# Matching a chosen maximum zone-centre phonon frequency without LO shift within a set of crystals of space group Pm

Goal of this workflow: among 13 crystals of space group Pm, find one whose maximum zone-centre phonon frequency without LO shift is within 20 cm⁻¹ of 574 cm⁻¹. The candidates are calculated one at a time in UPET at the PET-OMat-S+D3(BJ) level.

We already have the mean atomic mass of all candidates. Here it is:

| candidate | mean atomic mass (u) |
|---|---|
| SiGeSnN4 | 39 |
| Al2InBAs4 | 60 |
| YAlGa2N4 | 39 |
| Al2InBSb4 | 83 |
| In4TeSe2S | 97 |
| AlGa2BAs4 | 60 |
| Sb3AsTe4Se2 | 111 |
| Sb4Te2SeS3 | 92 |
| WMoTe2Se2 | 115 |
| TiSn3Se5S3 | 75 |
| ScAlGa2N4 | 33 |
| GeSn5N8 | 56 |
| Al2InBP4 | 38 |

For crystals of space group Pm, earlier calculations suggest that as mean atomic mass rises, maximum zone-centre phonon frequency without LO shift tends to fall. The choice of the next candidate follows this trend.

1. First up is ScAlGa2N4. The calculation gives a maximum zone-centre phonon frequency without LO shift of 697 cm⁻¹.
2. The result is above the target. Next is GeSn5N8, whose mean atomic mass is higher at 56 u, and it comes out at 794 cm⁻¹.
3. The rule of thumb did not hold for GeSn5N8, whose result moved away from the target. So mean atomic mass alone does not decide it. We need to come down, so we try Al2InBSb4, whose mean atomic mass of 83 u is higher. The calculation gives 502 cm⁻¹.
4. Going by a straight line through the last two points, the target should sit at a mean atomic mass of about 76 u. The best match still available is TiSn3Se5S3, with 75 u. Its result is 315 cm⁻¹.
5. The result for TiSn3Se5S3 moved away from the target, against the rule of thumb, so mean atomic mass is clearly not the only thing that matters. Since we fell short, the next choice is Al2InBAs4, with a lower mean atomic mass of 60 u. Its result is 564 cm⁻¹.

This crystal meets the target within the tolerance. The search took five runs in total.